A minimum direct gap of 3.83 eV, within 0.01 eV, is targeted for Zr2HfO6 (P-3m1) by varying the pressure. All runs were made in GPAW with PBE. Runs can only be performed at the following settings: 0, 2.5, 5, 7.5 and 10 GPa.

The first run, at 0 GPa, gives 3.70 eV. The first run was made at an extreme of the available settings, and its result was too low. Only settings on one side therefore remain, so 2.5 GPa was tried next. This gave 3.73 eV.

A straight line through the last two runs reaches the target at about 10.8 GPa. The nearest available setting is 10 GPa, which gives 3.83 eV. This falls within the tolerance, so the search is complete after three runs.

For reference, the complete set of runs is given below, in the order in which they were performed.

```
pressure (GPa),minimum direct gap (eV)
0,3.70
2.5,3.73
10,3.83
```